Using the unnamed code with HSE06, we look for the biaxial strain in the (0001) plane at which the minimum direct gap of In6As5P (P3m1) comes to 0.546 eV, to within 0.006 eV. Relaxation of the structures had been done with r2SCAN ahead of these runs. Runs are possible only at -2.4, -1.2, 0 and +1.2 %.

A first calculation at 0 % returns 0.504 eV.

That is too low, and one run does not show which way to go, so a second run follows at −2.4 %. It gives 0.565 eV.

Drawing a straight line through the last two points puts the target near −1.7 %, so −1.2 % comes next and gives 0.549 eV.

This falls within the tolerance, so the search for 0.546 eV ends with three runs.

Below, the runs appear in the sequence in which they were carried out.

\begin{tabular}{lr}
\hline
strain (\%) & minimum direct gap (eV) \\
\hline
0 & 0.504 \\
-2.4 & 0.565 \\
-1.2 & 0.549 \\
\hline
\end{tabular}